**Finding a crystal with a set density among crystals of space group P-3m1 that contain oxygen**

We search 10 crystals of space group P-3m1 that contain oxygen for a density of 5.788 g/cm³ within 0.100 g/cm³, calculating each candidate separately with PET-MAD-S 1.6+D3(BJ) in UPET 0.3.1. The table below lists the mean atomic mass of each candidate, which is already known.

| candidate | mean atomic mass (u) |
|---|---|
| Zr2TiO6 | 36.26 |
| WMoO4 | 57.30 |
| CdH2O2 | 29.28 |
| Al2GaInO6 | 33.45 |
| MgH2O2 | 11.66 |
| Mg2GeO4 | 26.46 |
| Ba3ZrTi2O9 | 49.53 |
| Sc2O3 | 27.58 |
| AlGaCu2O4 | 35.97 |
| ZrP2H2O6 | 22.83 |

In earlier results, crystals of space group P-3m1 that contain oxygen whose mean atomic mass is higher mostly show a density that is higher. The choice of candidates relies on this.

1. First, we calculate WMoO4 and obtain 8.194 g/cm³.
2. Too high, so we choose Zr2TiO6, whose mean atomic mass is lower at 36.26 u. Its result is 5.843 g/cm³.

The result falls within the tolerance of the target, so this crystal is the one sought, found after two runs.